Using UPET 0.3.1 at the PET-MAD-S 1.6 level, we looked for a crystal among 11 crystals that contain arsenic whose Debye temperature is 252 K, within 6 K, one calculation at a time. Each candidate's mean atomic mass, already known, is given below.

```
candidate              mean atomic mass (u)
Ga3In3SbAs5 (Cm)                       87.5
Zn2GeSnAs4 (I-4)                       77.7
Ga2In2AsN3 (Pm)                        60.8
AlIn5SbAs3PN (P1)                      82.7
B4Sb2AsP (P-42m)                       49.1
Al5In2Sb6As (Cm)                       83.6
In5Sb2AsN2 (C2)                        92.1
AlGa4As3N2 (R3m)                       55.9
Li2AsPSe4 (P1)                         54.5
ZnSnSbAs (I2_12_12_1)                  95.2
AlIn5As4P2 (Pm)                        80.2
```

For crystals that contain arsenic, earlier results show that a higher mean atomic mass mostly goes with a lower Debye temperature. The choice of candidate follows this. First up is AlIn5SbAs3PN: its Debye temperature comes out at 266 K. Above the target, hence a higher mean atomic mass: Al5In2Sb6As, with 83.6 u, gives 253 K. This crystal matches the target of 252 K, and the search stops.